Which of 10 crystals of space group P3m1 that contain arsenic has a minimum direct gap of 0.74 eV, within 0.05 eV? Calculations in GPAW with PBEsol answer this, one candidate after another. The crystal structures had been relaxed beforehand with a different method, r2SCAN. The following table gives one known value per candidate, the mean atomic mass.

\begin{tabular}{lr}
\hline
candidate & mean atomic mass (u) \\
\hline
AlIn5As2P4 & 72.90 \\
AlGa2As2P & 57.87 \\
Ga2AsP & 61.34 \\
Ca2Mg4Bi3As & 87.92 \\
AlInAs2 & 72.91 \\
B3SbAsP & 43.35 \\
Al2GaAs3 & 58.08 \\
Al2AsP & 39.96 \\
Ga3AsP2 & 57.67 \\
GaAlAs2 & 61.64 \\
\hline
\end{tabular}

For crystals of space group P3m1 that contain arsenic, earlier results link mean atomic mass and minimum direct gap. When the mean atomic mass is higher, the minimum direct gap is mostly smaller. This guides the search.

First, Ca2Mg4Bi3As is calculated. Its minimum direct gap is 0.36 eV. The value is too low. We therefore choose a crystal with a lower mean atomic mass. That crystal is AlInAs2, with 72.91 u. It gives 0.49 eV. A linear estimate from the last two results points to a mean atomic mass of about 44.04 u. The closest remaining candidate is B3SbAsP, with 43.35 u. Its result is 1.53 eV. A straight line through the last two results puts the target at a mean atomic mass of about 65.80 u. Among the remaining candidates, GaAlAs2 comes nearest, at 61.64 u. It gives 0.74 eV. The result lies within the tolerance. So this is the crystal sought.